At which pressure does the maximum atomic spin moment of Sr2VFeO6 (P4/mmm) reach 2.665 μB, within 0.020 μB? I answer this question with PBEsol calculations in Quantum ESPRESSO. I can only run the calculation at the following settings: 0, 4, 8 and 16 GPa.

A run at 4 GPa comes first, and it yields 2.543 μB. This falls short of the target. To learn which way the value moves, I need a second run, and at 16 GPa I get 2.324 μB. From the last two runs, a straight line suggests about -2.7 GPa. I take 0 GPa, the nearest available setting, which gives 2.669 μB. The result is close enough to the target, so I end the search after three runs.